Looking for a target density among crystals that contain carbon

Which of these 11 crystals that contain carbon reaches a density of 12.18 g/cm³ (within 0.20 g/cm³)? We check one candidate after another with PBE calculations in GPAW 26.7.0. The mean atomic mass is already known for every candidate, as listed below.

| candidate | structure | mean atomic mass (u) |
|---|---|---|
| LaNi2B2C | I4/mmm | 48.32 |
| ScInSnC2 | P-4m2 | 60.50 |
| V7WCN5 | Amm2 | 44.46 |
| TiTa2Nb2C5 | Cm | 65.56 |
| TiC2 | P6/mmm | 23.96 |
| SiGe4C3 | P-43m | 44.33 |
| Zr3TiC4 | Pm-3m | 46.20 |
| Ta2NbC3 | I4/mmm | 81.81 |
| SnC3O8 | C2/m | 23.56 |
| Ti2InC | P6_3/mmc | 55.64 |
| ZnSnSeC | I2_12_12_1 | 68.77 |

Among crystals that contain carbon, a higher mean atomic mass has mostly gone together with a higher density in earlier results, which helps guide the choice here. The first candidate, SnC3O8, gives 3.43 g/cm³. Since that falls short, we go for a higher mean atomic mass. ZnSnSeC, with a mean atomic mass of 68.77 u, gives 5.74 g/cm³. That is too low, so we pick a crystal with a higher mean atomic mass next: Ta2NbC3, whose mean atomic mass is 81.81 u. It gives 12.11 g/cm³. This crystal meets the target of 12.18 g/cm³ within the tolerance, and the search ends.